The task is to identify, among 11 crystals with the half-Heusler structure, a crystal whose volume per atom equals 23.552 Å³ within 0.400 Å³. Calculations are performed with PW91 in GPAW 26.7.0 for one candidate at a time.

To guide the search, we use the mean atomic mass, which is known for each candidate and is shown below.

| candidate | mean atomic mass (u) |
|---|---|
| HfNiSn | 118.63 |
| VCoSi | 45.99 |
| NiPdSi | 64.40 |
| TiNiSn | 75.09 |
| LuPtSb | 163.94 |
| PdPtSi | 109.86 |
| YPtSb | 135.25 |
| ZrNiSn | 89.54 |
| HfNiSi | 88.42 |
| LiZnN | 28.78 |
| TiPtSi | 90.34 |

The choice of candidate follows a trend seen in earlier results for crystals with the half-Heusler structure: where the mean atomic mass is higher, the volume per atom is mostly larger as well.

1. As the first candidate we take NiPdSi. Its volume per atom comes out at 14.223 Å³.
2. To raise the value toward the target, a crystal with a higher mean atomic mass is chosen next: LuPtSb, at 163.94 u, which gives 23.311 Å³.

This lies within the tolerance around the target of 23.552 Å³, so this crystal is the one sought, found after two runs.